# Search over pressure for a chosen volume per atom of TaMo2N3 (P-3m1)

This search looks for the pressure that brings the volume per atom of TaMo2N3 (P-3m1) to 9.89 Å³, to within 0.01 Å³, using PBEsol calculations in VASP 6.6.1. Runs are available only at the following settings: 0, 3, 6 and 9 GPa.

Starting at 0 GPa, the run returns 10.14 Å³. It is known that pressure lowers the volume per atom. As the value so far is too high, 3 GPa is the appropriate next setting. It yields 10.05 Å³.

The linear estimate from the last two runs is about 8.3 GPa. The run at 9 GPa, the closest available setting, gives 9.89 Å³. The result matches the target 9.89 Å³ within the tolerance, so no further runs are needed.